### Finding the strain along [100] under uniaxial stress that gives ZrHf3O8 (Amm2) the wanted uniaxial stress

Problem: at which strain along [100] under uniaxial stress does the uniaxial stress of ZrHf3O8 (Amm2) reach -3.78 GPa, to within 0.40 GPa? We answer this with optB88-vdW calculations in CP2K. Keep in mind that calculations are available only at -1.6, -0.8, +0.8 and +1.6 %, so the answer has to be one of these settings.

We start at -0.8 % and obtain -1.84 GPa. So far the result is too high. Recall that more stretching needs more tensile stress. Following that, we try -1.6 % next and obtain -3.76 GPa. This is within the tolerance, so the search stops here.